## Target density of states near the Fermi level within crystals that contain aluminium

The search covers 10 crystals that contain aluminium. Its aim is a density of states near the Fermi level of 1.026 states/eV per atom, within 0.020 states/eV per atom. Each step is one calculation with PBE in VASP 6.6.1. Relaxation of the structures was done separately, with LDA.

The table gives the known mean atomic mass for every candidate.

<table>
<tr><th>candidate</th><th>mean atomic mass (u)</th></tr>
<tr><td>TiTaAl4 (Amm2)</td><td>56.1</td></tr>
<tr><td>Al6CuIrMo (I4mm)</td><td>57.1</td></tr>
<tr><td>Al3Co (Cu3Au type)</td><td>35.0</td></tr>
<tr><td>Al3CoAu (P3m1)</td><td>67.4</td></tr>
<tr><td>AlCoW (P3_112)</td><td>89.9</td></tr>
<tr><td>TaAl2Ni (I-4m2)</td><td>73.4</td></tr>
<tr><td>Al2CoRu (P2_1)</td><td>53.5</td></tr>
<tr><td>La2AlRuO6 (Fm-3m)</td><td>50.2</td></tr>
<tr><td>ZrHfAl (Ima2)</td><td>98.9</td></tr>
<tr><td>Al5P2N3 (R-3m)</td><td>23.9</td></tr>
</table>

The choice of candidate follows a rule for crystals that contain aluminium. In earlier results, a higher mean atomic mass mostly came with a higher density of states near the Fermi level. The calculation for AlCoW comes first. Its density of states near the Fermi level is 0.696 states/eV per atom. The value is too low. The search moves to a higher mean atomic mass. For ZrHfAl, with 98.9 u, the result is 1.030 states/eV per atom. This crystal is the one that was looked for.